The question here is which biaxial strain in the (010) plane brings the density of TaNbP2 (Imm2) to 8.64 g/cm³, within 0.02 g/cm³. We answer it with PBE calculations in Quantum ESPRESSO 7.5. Results can be obtained for -2.4, -1.2, 0, +1.2 and +2.4 % and nothing in between.

A first calculation at 0 % yields 8.75 g/cm³.

With the current value too high, we can use a simple physical fact. Stretching a crystal usually lowers its density. Following this, the search moves to +1.2 % and obtains 8.63 g/cm³.

This meets the target of 8.64 g/cm³ within the tolerance, so no further runs are needed. In all, the search took two runs.

To hit 8.64 g/cm³ exactly, interpolation between the runs points to roughly +1.10 %.